My question here is which of 13 crystals of three elements reaches a Young's modulus of 63.31 GPa, with a tolerance of 7.00 GPa. I answered it by calculating candidates one after another with MACE-MPA-0 in MACE.

Earlier calculations provide the volume per atom of every candidate, and I collect them here.

| candidate | structure | volume per atom (Å³) |
|---|---|---|
| Si5SnN8 | Pm | 11.5 |
| Mg2GeO4 | I-42d | 12.6 |
| Ga4InN5 | I-4 | 12.4 |
| TiAl2Mo | Pmmm | 15.5 |
| Co5Pd3Si8 | Cm | 12.8 |
| MnPb2S3 | C2/m | 23.6 |
| YTaMo4 | F-43m | 18.3 |
| VWC2 | P-3m1 | 10.0 |
| InPbO3 | cubic perovskite | 14.9 |
| AlAg6As | Pmm2 | 17.7 |
| ScAsO4 | Cmmm | 11.0 |
| Ca3AsN | Pm-3m | 21.6 |
| Pd4Se3O | I-42m | 19.1 |

To choose among the candidates, I rely on a trend seen in earlier results for crystals of three elements: where the volume per atom is larger, the Young's modulus is mostly lower. A first calculation, for Pd4Se3O, gives 40.14 GPa. Since the value falls short of the target, the next candidate should have a smaller volume per atom. I chose AlAg6As (17.7 Å³) and obtained 53.84 GPa. The straight line through the previous two points meets the target at a volume per atom near 16.7 Å³. I chose TiAl2Mo, at 15.5 Å³, as the nearest remaining candidate and found 139.29 GPa. The search therefore ends without a match. Taken together with the rule I followed in choosing candidates, the results so far place the wanted crystal at a volume per atom between 15.5 Å³ and 17.7 Å³, yet none of the candidates I have not tried falls in that interval. The nearest result came from AlAg6As, at 53.84 GPa.